## SrMg (CsCl type) and the pressure needed for a target maximum zone-centre phonon frequency without LO shift

We look for the pressure that brings the maximum zone-centre phonon frequency without LO shift of SrMg (CsCl type) to 188.61 cm⁻¹, within 2.00 cm⁻¹, using PET-MAD-S 1.6 calculations in UPET. Each candidate setting must come from this list: 0, 1, 2 and 4 GPa.

The search opens at 0 GPa with a result of 167.10 cm⁻¹.

The search starts at an extreme setting, and the value there is too low. That leaves only one direction to go. Setting 2 GPa comes next and yields 189.86 cm⁻¹.

This result lies close enough to the target of 188.61 cm⁻¹, and the search ends after two runs.

If we interpolate between the runs, the setting for exactly 188.61 cm⁻¹ is about 1.89 GPa.